# Search for the strain along [110] under uniaxial stress that yields a target volume per atom in RuSi (CsCl type)

This search addresses the strain along [110] under uniaxial stress at which RuSi (CsCl type) attains a volume per atom of 12.38 Å³ (tolerance 0.01 Å³), using VASP at the PBEsol level. The search was confined to the discrete settings -1.5, -0.75, 0, +0.75 and +1.5 %.

The first run, at 0 %, gives 12.32 Å³. +1.5 % was tried next, because the value so far was too low and stretching a crystal usually gives it more volume. It gave 12.38 Å³. The target of 12.38 Å³ is thus met at +1.5 %, with 12.38 Å³, after two runs.